For K2AuAs (Cmcm), I'm looking for the biaxial strain in the (001) plane that gives a volume per atom of 30.902 Å³ ± 0.070 Å³, using PBE in SIESTA 5.4.2. The settings we could run are -2, -1, 0, +1 and +2 %. Nothing in between was computed.

The first calculation, at 0 %, gives 30.499 Å³.

Stretching a crystal usually gives it more volume. Given that the value is too low, +1 % is the sensible next setting, and it gives 30.859 Å³. Close enough to the target of 30.902 Å³. Done after two runs.